Calculations with r2SCAN in the unnamed plane-wave code were performed for one candidate at a time, to identify which of 9 single layers has an electron affinity of 5.05 eV within 0.05 eV. The structures used in these calculations had previously been relaxed with r2SCAN+D3(BJ).

The candidates and their band gaps, as obtained in earlier calculations, are as follows.

```
candidate	band gap (eV)
Zr3Hf2S10	1.54
ZrHf2Te2S4	0.83
WS2	1.97
InTe	1.95
ZrHfTeS3	0.17
Nb3ReSe8	0.20
ScSiSe3	1.63
Sn3TeSe8	0.58
HfTiSe4	0.19
```

For single layers, earlier results indicate that the electron affinity tends to be smaller when the band gap is larger. This was used to select the next candidate.

The first candidate is WS2, with an electron affinity of 3.96 eV. The result is too low. The next candidate, Sn3TeSe8, has a smaller band gap (0.58 eV) and gives 5.17 eV. A straight line through the last two results puts the target at a band gap of about 0.72 eV. Of the remaining candidates, ZrHf2Te2S4 (0.83 eV) comes nearest and gives 5.03 eV. With this result within the tolerance, the search is complete. It required three runs.